For SiC (P6_3mc), the strain along [1-100] under uniaxial stress giving a band gap of 2.180 eV, within 0.008 eV, is located through PW91 calculations in VASP. Calculations can be set up at 0, +0.8, +1.6 and +2.4 % and at no other settings.

The first run, at 0 %, gives 2.253 eV.
The first run already used a setting at the end of the range, and its value came out too high. That leaves only the settings on one side of it, so the next run uses +0.8 %. It gives 2.215 eV.
From a straight line through the last two points, the target lies near +1.54 %. At +1.6 %, the nearest setting, the result is 2.176 eV.
That meets the target within the tolerance. The search stops here after three runs.

For reference, the runs described above are tabulated below in chronological order.

| strain (%) | band gap (eV) |
|---|---|
| 0 | 2.253 |
| 0.8 | 2.215 |
| 1.6 | 2.176 |